Task: find the biaxial strain in the (10-10) plane at which the mean nearest-neighbour distance of SiC (P3m1) reaches 1.8832 Å within 0.0009 Å, using PBE calculations in VASP. Runs can be made at -1, 0, +1 and +2 % only.

The run at +1 % comes out at 1.8980 Å. Stretching a crystal usually moves its atoms apart. With the value too high, the search moves to 0 %, which gives 1.8946 Å. Not far enough yet. Further on, at −1 %, the result is 1.8829 Å. This is within the tolerance of the target, so the search ends.